Here the task is to pick, out of 15 crystals of three elements, one whose effective hole mass is 3.09 mₑ, within 0.09 mₑ. Each candidate is run separately with rSCAN in VASP 6.6.1. Structures came from an earlier relaxation with PBEsol. From earlier calculations, the band gap of each candidate is already known:

```
candidate        band gap (eV)
BaPO3 (P2_1/c)             5.8
GaInN2 (P6_3mc)            0.6
InBN2 (P3m1)               1.1
NaCrO2 (C2/m)              2.6
Al2Ga3P5 (Imm2)            1.9
HfGeO4 (Cmmm)              2.2
Zn3Cd2Te5 (R3m)            1.3
Cd2SeS (R3m)               1.2
Al3Ga4Sb7 (R3m)            0.7
Zn2SeS (R3m)               2.1
CsAgO (Cmcm)               1.6
CaPbS2 (R-3m)              2.1
Hf3Ge3N8 (P-6)             2.1
TiSi6C7 (R3m)              1.1
CsPbI3 (I4/mcm)            1.7
```

To pick the next candidate, it helps that earlier results for crystals of three elements show the effective hole mass mostly rising with the band gap: a larger band gap tends to mean a larger effective hole mass.

A first run on Hf3Ge3N8 yields 1.36 mₑ.

Too low. Moving to a larger band gap, the next candidate is BaPO3 at 5.8 eV, giving 3.09 mₑ.

Close enough: this is the crystal that was wanted.